### Thickness of a film with (001) faces needed for a chosen mean nearest-neighbour distance in GeC (rock salt)

We looked for the thickness of a film with (001) faces at which the mean nearest-neighbour distance of GeC (rock salt) comes to 2.1469 Å, allowing a tolerance of 0.0030 Å. Each run used PET-OMat-S in UPET. Calculations are available only at the following settings: 6.5, 10.8, 15.2 and 19.5 Å.

The search begins at 19.5 Å, which gives 2.1566 Å.

The first run sat at one end of the available settings and its value came out too high. That leaves only the settings on one side, so the next run uses 15.2 Å, which gives 2.1481 Å.

That is close enough to the target of 2.1469 Å, and the search ends.